At which strain along [1-100] under uniaxial stress does the volume per atom of InAlN2 (P3m1) reach 13.036 Å³, within 0.007 Å³? Calculations with PBEsol in VASP 6.6.1 answer this. Calculations can be done at 0, +0.75, +1.5 and +2.25 % and at no other setting.

The search begins at 0 %, with a result of 12.903 Å³. It is known that stretching a crystal usually gives it more volume. With the current value too low, the search continues at +0.75 %, which yields 12.947 Å³. A straight line through the last two runs reaches the target at about +2.27 %. The nearest setting available is +2.25 %, which gives 13.037 Å³. The result lies close enough to 13.036 Å³, so the search stops after three runs.